Calculations with PBEsol in CP2K are used to search 11 crystals of three elements. The target is a band gap of 3.72 eV, with a tolerance of 0.10 eV. One candidate is calculated at a time. We begin with known results. Earlier calculations provide the formation energy of each candidate, as listed below.

| candidate | structure | formation energy (eV/atom) |
|---|---|---|
| Cd2P2O7 | C2/m | −1.92 |
| NaNbO3 | R3c | −2.54 |
| ZrHf3O8 | P2/m | −3.62 |
| LuGaO3 | R-3c | −2.66 |
| MgPbO3 | R3c | −1.61 |
| NiAuSn4 | P4/mmm | −0.11 |
| Si2GeC3 | P6_3mc | 0.01 |
| Fe2HgS4 | spinel | −0.37 |
| Al2NiCu2 | R3m | −0.12 |
| Zr2Pb3O7 | I4/mmm | −2.26 |
| Si2Pb5C3 | Cm | 0.88 |

The choice is guided by a trend. For crystals of three elements, those with a higher formation energy mostly show a smaller band gap.

The starting candidate is Al2NiCu2. The value obtained is 0.00 eV. Too low. We move to a lower formation energy and select ZrHf3O8, with −3.62 eV/atom. There the value is 3.72 eV. This crystal meets the requirement, and the search ends.